### Search over strain along [11-20] under uniaxial stress for a target Fermi velocity of CoPtO2 (R-3m)

For CoPtO2 (R-3m), I searched for the strain along [11-20] under uniaxial stress that brings the Fermi velocity to 4.973 ×10⁵ m/s ± 0.010 ×10⁵ m/s. All runs used PBEsol in SIESTA. All structures used here had first been relaxed with r2SCAN. The available settings are limited to -4.5, -3, -1.5 and 0 %, and I have no runs at any other value.

I started at 0 % and obtained 5.126 ×10⁵ m/s. I started at the end of the available range and got a value that was too high. That leaves only the settings on one side, and I continued with -1.5 %, which gave 5.077 ×10⁵ m/s. From a straight line through the last two runs I expected the target near -4.7 %. The run at -4.5 %, the nearest setting, gave 4.831 ×10⁵ m/s. A straight line through the last two runs reaches the target at about -2.8 %. The nearest available setting is -3 %, which gave 4.974 ×10⁵ m/s. The result lies within the tolerance of the target, so no further runs are needed.